### Identification of a crystal with a given band gap from among crystals that contain platinum

From 10 crystals that contain platinum, a crystal is to be identified whose band gap is 2.3 eV, within 0.1 eV. The band gap is obtained one candidate at a time from PBE0 calculations in VASP. Before these calculations, the structures were relaxed with r2SCAN.

The following table gives the mean atomic mass of all candidates, as known beforehand.

```json
[
  {"candidate": "Ti4PdPt3Si3Sn (R3m)", "mean atomic mass (u)": 91},
  {"candidate": "Cs2PtBr3F3 (Fmm2)", "mean atomic mass (u)": 84},
  {"candidate": "Cs2PtI3F3 (Fmm2)", "mean atomic mass (u)": 100},
  {"candidate": "BaPtS3 (P6_3/mmc)", "mean atomic mass (u)": 86},
  {"candidate": "NbInPt (half-Heusler)", "mean atomic mass (u)": 134},
  {"candidate": "Ti4PdPt3Sn4 (P-43m)", "mean atomic mass (u)": 113},
  {"candidate": "Hf2Pt2SeS7 (Cm)", "mean atomic mass (u)": 88},
  {"candidate": "Ti4PdPt3Si4 (P-43m)", "mean atomic mass (u)": 83},
  {"candidate": "Cs2PtH3F3 (Fmm2)", "mean atomic mass (u)": 58},
  {"candidate": "Ti4PdPt3Si2Sn2 (Cmm2)", "mean atomic mass (u)": 98}
]
```

The choice is guided by earlier results for crystals that contain platinum: where the mean atomic mass is higher, the band gap mostly takes a smaller value.

The search begins with Cs2PtBr3F3. Its band gap is calculated to be 3.4 eV. As the value exceeds the target, the next candidate should have a higher mean atomic mass. This is Cs2PtI3F3, at 100 u, which gives 2.0 eV. The last two results, joined by a straight line, point to a mean atomic mass of about 97 u. The nearest candidate left is Ti4PdPt3Si2Sn2 (98 u), which gives 1.9 eV. The rule of thumb fails for Ti4PdPt3Si2Sn2, whose result moved away from the target. The mean atomic mass is thus not decisive on its own, and further candidates are calculated. Since the value is too low, a candidate with a lower mean atomic mass is chosen, namely Ti4PdPt3Si3Sn (91 u). The calculation gives 2.0 eV. As the value falls short of the target, the next candidate should have a lower mean atomic mass. This is BaPtS3, at 86 u, which gives 2.3 eV. This lies within the tolerance, and the crystal is accordingly the one sought.